### A target formation energy among crystals that contain boron

Among 11 crystals that contain boron, a crystal with a formation energy of -1.659 eV/atom within 0.070 eV/atom is sought. The formation energy is calculated for one candidate at a time, with PBEsol in SIESTA. For each candidate, the mean nearest-neighbour distance has been obtained in earlier calculations. The values are as follows.

```
candidate      structure  mean nearest-neighbour distance (Å)
Li2AlBS4             I-4                                 2.11
CoNi2RuB4             Pm                                 1.97
ZrCdB2O6             R-3                                 1.55
InBAsP              Pmm2                                 2.21
Ga2B3P3N2             Cm                                 1.79
TiBeB              P-6m2                                 2.08
GaBN2               P3m1                                 1.66
GaBAs2               R3m                                 2.19
ZrB2              P6/mmm                                 2.06
Co4B3               C2/c                                 1.95
Al2In4B2SbAs7       Amm2                                 2.36
```

The choice is guided by earlier results for crystals that contain boron, in which a larger mean nearest-neighbour distance mostly came with a higher formation energy.

1. For Ga2B3P3N2, the first candidate, a formation energy of -0.320 eV/atom is obtained.
2. A smaller mean nearest-neighbour distance is sought because the last value is too high. The candidate ZrCdB2O6 (1.55 Å) is taken and gives -2.669 eV/atom.
3. A linear estimate from the last two results places the target at a mean nearest-neighbour distance near 1.65 Å. The closest remaining candidate is GaBN2, at 1.66 Å, which yields -0.767 eV/atom.

No crystal was found. The mean nearest-neighbour distance sought was narrowed to the range from 1.55 Å to 1.66 Å by the results and the guiding rule, and no untried candidate falls within it. The closest value, -0.767 eV/atom, was recorded for GaBN2.